The pressure at which the band gap of LaTaSi2O8 (I-4m2) reaches 3.429 eV, within 0.004 eV, is sought by calculations with r2SCAN in the unnamed plane-wave code. Calculations are available for 0, 2.5, 5 and 7.5 GPa only.

At 5 GPa, the first run yields 3.486 eV. Too high a value is obtained, so a second run is made at 7.5 GPa to establish the direction. The result is 3.511 eV.

The target is estimated at about −0.7 GPa by a straight line through the last two points. A run at 0 GPa, the nearest available setting, gives 3.428 eV. This result lies within the tolerance, so no further runs are made.